## A target density among crystals of space group P4/mmm

We search 9 crystals of space group P4/mmm for one with a density of 6.15 g/cm³, within 0.30 g/cm³. One candidate at a time is calculated with optPBE-vdW in VASP 6.6.1.

The following table shows each candidate with its known mean atomic mass.

| candidate | mean atomic mass (u) |
|---|---|
| InNi2Au | 107.29 |
| InAg2Au | 131.88 |
| SrCuO2 | 45.79 |
| InCu2Au | 109.72 |
| TiVN2 | 31.71 |
| MnAl2 | 36.30 |
| NiIrSi4 | 60.54 |
| SrAuO2 | 79.15 |
| InAuPd2 | 131.16 |

The choice is guided by earlier results for crystals of space group P4/mmm. In these, the crystals with a higher mean atomic mass mostly also have a higher density.

Candidate 1 is InAuPd2, with a calculated density of 12.56 g/cm³. To lower the result, we choose a lower mean atomic mass. The candidate NiIrSi4 (60.54 u) gives 6.82 g/cm³. Linear estimate: a mean atomic mass of about 52.30 u. Nearest candidate left: SrCuO2, with 45.79 u. Result: 5.55 g/cm³. The search stops after three runs without a result. According to the results so far and the guiding rule, the mean atomic mass of the wanted crystal should lie between 45.79 u and 60.54 u. No candidate left untried lies within this interval. The closest value came from SrCuO2: 5.55 g/cm³.